We look for a maximum zone-centre phonon frequency without LO shift of 717.84 cm⁻¹, to within 20.00 cm⁻¹, among 15 crystals that contain nitrogen, calculating the candidates one by one with MACE-MPA-0 in MACE 0.3.16.

The following table summarises what earlier calculations tell us about the mean nearest-neighbour distance of each candidate.

```
candidate          mean nearest-neighbour distance (Å)
TiMoN (R3m)                                      2.078
Y2Al3GaN6 (Cm)                                   1.967
SiN2O7 (P6_3/m)                                  1.416
TiNb2N3 (P-3m1)                                  2.169
YSc4N5 (C2/m)                                    2.245
SiSnN2O (Cc)                                     1.750
ScTaNO (P-6m2)                                   2.190
TiAlN2 (Pmmn)                                    2.041
GaInAsN (R3m)                                    2.152
Cr3InN (Pm-3m)                                   2.128
HfNbCrN3 (P3m1)                                  2.143
Al3In2BN6 (P3m1)                                 1.854
Al5AsP3N (R3m)                                   2.244
Zr2VN (P6_3/mmc)                                 2.423
Hf2Ti2TaN5 (Imm2)                                2.193
```

To choose the next candidate, we rely on a trend seen in earlier results for crystals that contain nitrogen: a larger mean nearest-neighbour distance mostly comes with a lower maximum zone-centre phonon frequency without LO shift.

1. For the first candidate, Hf2Ti2TaN5, the calculation gives 524.24 cm⁻¹.
2. That is too low, so next comes a crystal with a smaller mean nearest-neighbour distance: Y2Al3GaN6, whose mean nearest-neighbour distance is 1.967 Å. It gives 713.53 cm⁻¹.

Its value matches the target of 717.84 cm⁻¹ within the tolerance, so this is the crystal the search was meant to find.